## Identifying a crystal with a specified maximum zone-centre phonon frequency without LO shift among crystals that contain yttrium

The maximum zone-centre phonon frequency without LO shift of 13 crystals that contain yttrium is calculated one candidate after another with PET-MAD-S 1.6+D3(BJ) in UPET, until one is within 20 cm⁻¹ of 317 cm⁻¹. Each candidate is listed below with its known mean atomic mass.

| candidate | mean atomic mass (u) |
|---|---|
| YSc3In2N6 (Pmm2) | 45 |
| Y4As2Te3 (P-6m2) | 99 |
| YAgSe2 (P3m1) | 89 |
| YGa2N3 (P3m1) | 45 |
| YAgS2 (P3m1) | 65 |
| Y3Sc2InN6 (Pm) | 46 |
| YSc2InN4 (R-3m) | 44 |
| YGaIn2N4 (Cm) | 56 |
| YSc2Ga2N5 (Imm2) | 39 |
| YSc2N3 (P-3m1) | 37 |
| YScGaN3 (Imm2) | 41 |
| YScInN3 (Pmmm) | 48 |
| Y5AlAs6 (P-6m2) | 77 |

Earlier results for crystals that contain yttrium show that those with a higher mean atomic mass mostly have a lower maximum zone-centre phonon frequency without LO shift. This was used to guide the choice. YGa2N3 is calculated first. Its maximum zone-centre phonon frequency without LO shift is 762 cm⁻¹. The value is above the target, and YAgSe2, with a higher mean atomic mass of 89 u, is tried next. It gives 215 cm⁻¹. A straight line through the last two results puts the target at a mean atomic mass of about 81 u. Of the candidates left, Y5AlAs6 comes nearest, with 77 u, and it gives 257 cm⁻¹. From the last two results, a linear estimate gives roughly 60 u for the mean atomic mass. The candidate left that comes nearest is YGaIn2N4 (56 u). It gives 645 cm⁻¹. Too high a value calls for a higher mean atomic mass. The next candidate, YAgS2 with 65 u, gives 326 cm⁻¹. YAgS2 meets the target with 326 cm⁻¹.